**Matching a required minimum direct gap within a set of crystals of space group P4/mmm**

This search targets a minimum direct gap of 3.5 eV (within 0.2 eV) among 13 crystals of space group P4/mmm. I calculate candidates one by one with HSE06@PBE in GPAW. Before these calculations, I relaxed the crystal structures with a different method, r2SCAN.

I use the known mean atomic mass of the candidates, given below, to guide the search.

<table>
<tr><th>candidate</th><th>mean atomic mass (u)</th></tr>
<tr><td>K2PtBr4</td><td>84.7</td></tr>
<tr><td>BaCaF4</td><td>42.2</td></tr>
<tr><td>CsBr2F</td><td>77.9</td></tr>
<tr><td>BaZr2PbO6</td><td>62.3</td></tr>
<tr><td>RbHf2GaO6</td><td>60.8</td></tr>
<tr><td>CsSnBrCl2</td><td>80.5</td></tr>
<tr><td>HfGeSO2</td><td>63.0</td></tr>
<tr><td>TaO2F</td><td>58.0</td></tr>
<tr><td>La2YAl3O9</td><td>39.4</td></tr>
<tr><td>K2TaNbO6</td><td>44.8</td></tr>
<tr><td>La2MgGeO6</td><td>47.1</td></tr>
<tr><td>In2ICl</td><td>98.0</td></tr>
<tr><td>NaAgCl2</td><td>50.4</td></tr>
</table>

Earlier results for crystals of space group P4/mmm show that those with a higher mean atomic mass mostly have a smaller minimum direct gap. I use this trend to guide the choice of the next candidate.

The first candidate is La2YAl3O9, for which I obtain 5.3 eV. With the result above the target, I move to TaO2F, whose mean atomic mass of 58.0 u is higher. The calculation gives 4.4 eV. A straight line through the last two results puts the target at a mean atomic mass of about 76.6 u. Of the remaining candidates, CsBr2F (77.9 u) comes closest and gives 3.2 eV. The result falls short of the target. I therefore choose HfGeSO2, whose mean atomic mass is lower at 63.0 u, and obtain 1.8 eV. Contrary to the rule of thumb, HfGeSO2 lies further from the target, which shows that the mean atomic mass alone does not decide the outcome. Since the value is too low, the next candidate should have a lower mean atomic mass. I take RbHf2GaO6 (60.8 u), which yields 3.5 eV. This crystal is the one sought, as its value is close enough to 3.5 eV to meet the tolerance.